Question: at which volume per atom does the pressure of ZnSe (zinc blende) reach 4.6 GPa, within 0.4 GPa? We answer this with HSE06 calculations in the unnamed plane-wave code. Runs are only possible at 21.391, 21.774, 22.757 and 23.859 Å³.

The first run, at 22.757 Å³, gives 1.2 GPa. The last result is too low. The relevant physics is that a smaller volume means a higher pressure. 21.391 Å³ lies on the side this suggests. Its result is 6.3 GPa. A straight line through the last two runs reaches the target at about 21.85 Å³. The nearest available setting is 21.774 Å³, which gives 4.4 GPa. This meets the target. At 21.774 Å³, the value is 4.4 GPa, after three runs in total.